At which biaxial strain in the (0001) plane does the band gap of GaAlN2 (P3m1) come to 2.429 eV, within 0.020 eV? This question is addressed by PBE calculations performed with Quantum ESPRESSO 7.5. No settings other than -3, -1.5, 0, +1.5 and +3 % were included in the calculations.

A first run is performed at 0 % and gives 2.464 eV.

The value so far is above the target. To establish the direction of change, a second run is made at +3 %, returning 2.219 eV.

The target lies between the results at 0 % and +3 %, so the next run is at +1.5 %, which yields 2.387 eV.

No admissible setting is found: 0 % and +1.5 % are neighbouring settings whose results bracket 2.429 eV, but neither lies within the tolerance. The nearest result, 2.464 eV, is obtained with 0 %, and a straight line between the two results reaches the target at about +0.7 %.